Locating a prescribed ionisation energy within films that contain phosphorus

Which of 14 films that contain phosphorus has an ionisation energy of 5.374 eV, within 0.030 eV? The ionisation energy is calculated for one candidate at a time with PBEsol in VASP.

The mean nearest-neighbour distance of each candidate has been calculated before. The table that follows reports these results.

| candidate | crystal structure | film | mean nearest-neighbour distance (Å) |
|---|---|---|---|
| SrInP(001) | – | 9 Å, In at the surface | 2.696 |
| Al3As2P(010) | Cc | 6.0 Å | 2.378 |
| Al3In2P5(11-20) | R3m | 6.0 Å | 2.395 |
| GaIn2As2P(010) | Cm | 4.2 Å | 2.416 |
| SrCd2SbP(11-20) | P3m1 | 9.0 Å | 2.743 |
| Al2Ga2P2NCl3(100) | – | 10 Å, N at the surface | 2.064 |
| ZnP2(001) | P4_32_12 | 4.6 Å | 2.215 |
| Al6Sb3As2P(010) | Cm | 12.5 Å | 2.476 |
| Ga3As2P(010) | Imm2 | 5.9 Å | 2.392 |
| Al2InP3(100) | Imm2 | 5.9 Å | 2.372 |
| AlGa3As2P2(11-20) | R3m | 5.9 Å | 2.378 |
| Ga3InAs2P2(010) | Cm | 6.0 Å | 2.388 |
| GaIn2AsP2(100) | Imm2 | 8.2 Å | 2.454 |
| AlGa3AsP3(11-20) | R3m | 5.8 Å | 2.351 |

Among films that contain phosphorus, a larger mean nearest-neighbour distance has in earlier results mostly gone together with a lower ionisation energy. The search draws on this tendency.

1. For Al6Sb3As2P(010), the first candidate, the calculation yields 4.962 eV.
2. Since the value is too low, the next candidate should have a smaller mean nearest-neighbour distance. For AlGa3AsP3(11-20) (2.351 Å), the result is 5.375 eV.

The tolerance is satisfied. The search ends with this crystal.